We search 11 crystals of space group R3m for a minimum direct gap of 0.647 eV, within 0.070 eV, calculating one candidate at a time with PBE in VASP. The table below collects the formation energy of each candidate, as earlier calculations give it.

| candidate | formation energy (eV/atom) |
|---|---|
| Al2GaIn2P5 | -0.397 |
| Mg2Zn5CdS8 | -0.919 |
| Al4GaAs5 | -0.459 |
| Al4GaN5 | -1.201 |
| SrCaTeS | -1.872 |
| VTlC2 | 0.944 |
| Mg2BeHg2Te5 | -0.418 |
| Al4GaP5 | -0.589 |
| Zn4SnS5 | -0.694 |
| Be3Cd4Te6Se | -0.353 |
| AlIn3AsP3 | -0.311 |

If we look at earlier results for crystals of space group R3m, a higher formation energy mostly comes with a smaller minimum direct gap. We choose the next candidate with that in mind. We start with Mg2Zn5CdS8, and its minimum direct gap comes out at 1.706 eV. Too high. We move to a higher formation energy and take Be3Cd4Te6Se, whose formation energy is -0.353 eV/atom. It gives 0.751 eV. The linear estimate from our last two results points to a formation energy of about -0.291 eV/atom. We take AlIn3AsP3, nearest at -0.311 eV/atom, and get 0.761 eV. With AlIn3AsP3, we move further from the target instead of closer. So formation energy doesn't decide everything, and we go on. Since we're above the target, we try VTlC2, with its higher formation energy of 0.944 eV/atom. It gives 0.642 eV. That is the one we want, so we stop the search after four runs.